Screening films that contain fluorine by ionisation energy

Target: an ionisation energy of 6.701 eV, within 0.100 eV. Candidates: 13 films that contain fluorine. Method: PBEsol in SIESTA, one candidate per run.

Earlier calculations provide these mean nearest-neighbour distances for the candidates:

| candidate | crystal structure | film | mean nearest-neighbour distance (Å) |
|---|---|---|---|
| BaSrF4(11-20) | R-3m | 8.6 Å | 2.47 |
| Si4F(111) | – | 13 Å, H-capped, F at the surface | 2.07 |
| Na2ClF(110) | P4/mmm | 10.6 Å | 2.46 |
| PbF2(010) | Pnma | 3.9 Å | 2.34 |
| CsNaF2(11-20) | R-3m | 7.6 Å | 2.36 |
| CdF2(110) | fluorite | 7.7 Å | 2.28 |
| MgF2(100) | rutile | 6.9 Å | 1.96 |
| KF(001) | rock salt | 13.6 Å | 2.62 |
| BaSrI2F2(11-20) | R-3m | 6.4 Å | 2.83 |
| CaF2(010) | Pmc2_1 | 8.3 Å | 2.22 |
| Cs2PtBr4F2(110) | – | 8 Å, F at the surface | 2.47 |
| MgZnF4(100) | P-42_1m | 9.5 Å | 1.98 |
| ZnCdPF(11-20) | P-6m2 | 6.1 Å | 2.29 |

The choice draws on earlier results for films that contain fluorine: there, a larger mean nearest-neighbour distance usually comes with a lower ionisation energy.

For MgF2(100), the first candidate, the ionisation energy comes out as 9.040 eV. The value exceeds the target, which points to a larger mean nearest-neighbour distance. Na2ClF(110), with 2.46 Å, gives 6.616 eV. The search ends here. This crystal meets the target of 6.701 eV.